## A target band gap among crystals that contain aluminium

Which of 11 crystals that contain aluminium has a band gap of 3.906 eV? A deviation of up to 0.200 eV is accepted. The band gap is computed with r2SCAN in VASP 6.6.1, for one crystal after another. The crystal structures were relaxed beforehand with LDA. The mean atomic mass of every candidate is already known and is listed below.

\begin{tabular}{lr}
\hline
candidate & mean atomic mass (u) \\
\hline
AlIn3B2N6 (P31m) & 39.8 \\
NaAlSi (P4/nmm) & 26.0 \\
Al8Ni6CuPt (Pmmm) & 51.7 \\
Al6Sb2As3P (Pmm2) & 55.1 \\
AlCuC2O6 (R-3) & 21.1 \\
Al2InN3 (P3m1) & 35.1 \\
LiAlC2O6 (R-3) & 15.4 \\
YScAlN3 (Imm2) & 33.8 \\
Sc2AlGaO6 (P-6m2) & 28.3 \\
AlSbAsP (R3m) & 63.7 \\
AlGa3P2N2 (Cmm2) & 40.8 \\
\hline
\end{tabular}

Among crystals that contain aluminium, a higher mean atomic mass mostly goes with a smaller band gap. The search uses this to choose the next candidate.

1. AlSbAsP is calculated first. It gives 0.000 eV.
2. The value falls short of the target. A crystal with a lower mean atomic mass is chosen next: Sc2AlGaO6, at 28.3 u. It gives 4.031 eV.

This crystal is the one that was looked for. The search ends here.